### Selection by basal-plane phonon-limited resistivity at 300 K within a set of crystals that contain titanium

The goal is to find, among 14 crystals that contain titanium, a crystal with a basal-plane phonon-limited resistivity at 300 K of 52 μΩ cm. A deviation of 2 μΩ cm is accepted. The basal-plane phonon-limited resistivity at 300 K of each candidate is computed separately with PBEsol in the unnamed code. For each candidate, the Fermi velocity is already available from earlier calculations. These values are collected in the following table.

| candidate | structure | mean Fermi velocity (×10⁵ m/s) |
|---|---|---|
| TiCd | P4/nmm | 3.581 |
| TiAl | WC type | 2.948 |
| TiNbN | P3m1 | 2.863 |
| Ti2CO | R-3m | 4.903 |
| TiGa | P4/mmm | 4.251 |
| TiAs | NiAs type | 2.730 |
| TiAl2Rh | P4/mmm | 3.770 |
| TiNbC2 | R-3m | 6.214 |
| HfTiC | R3m | 3.261 |
| TiTaRe2 | P4mm | 5.546 |
| HfTiB2 | P4/mmm | 6.154 |
| TiCu2Ag | I-4m2 | 2.757 |
| TiCuAg | P3m1 | 3.371 |
| ZrTiGe2 | R-3m | 4.008 |

The choice of candidates follows a trend seen in earlier results for crystals that contain titanium. In these, a higher Fermi velocity usually comes with a lower basal-plane phonon-limited resistivity at 300 K. First, TiCd is calculated. The result is 21 μΩ cm. The target is higher than this result. A candidate with a lower Fermi velocity is therefore chosen. TiAs, at 2.730 ×10⁵ m/s, gives 52 μΩ cm. This crystal meets the requirement. The search ends after two runs.